Tuning the minimum direct gap of MgPbS2 (Pmmn) through the strain along [100] under uniaxial stress

Calculations with PBEsol in VASP are used to find the strain along [100] under uniaxial stress at which the minimum direct gap of MgPbS2 (Pmmn) comes to 1.479 eV, within 0.009 eV. The available runs cover -2, -1, 0, +1 and +2 % and nothing in between.

We start at -2 % and obtain 1.341 eV. With the first run at an extreme setting already falling short, the search can move in one direction only. It continues with 0 % and obtains 1.437 eV. Treating the change between the last two runs as linear, we expect the target near +0.9 %. The run at +1 %, the nearest available, gives 1.477 eV. With the target reached within the tolerance, no further runs are needed. In total the search took three runs.